The question here is at which pressure the volume per atom of CaSn2PbO6 (P4/mmm) reaches 12.057 Å³, within 0.060 Å³. Calculations with PBEsol in Quantum ESPRESSO answer it. Keep in mind that we can only run the calculations at 0, 5, 10, 15 and 20 GPa, so the answer has to be one of those settings.

A first run at 10 GPa gives 12.555 Å³. The current result is too high, and pressure lowers the volume per atom. Putting those two together, the next setting to try was 20 GPa. It gave 12.018 Å³. That is close enough to 12.057 Å³, so no further runs were needed. By interpolation between the runs, the setting for exactly 12.057 Å³ is about 19.27 GPa.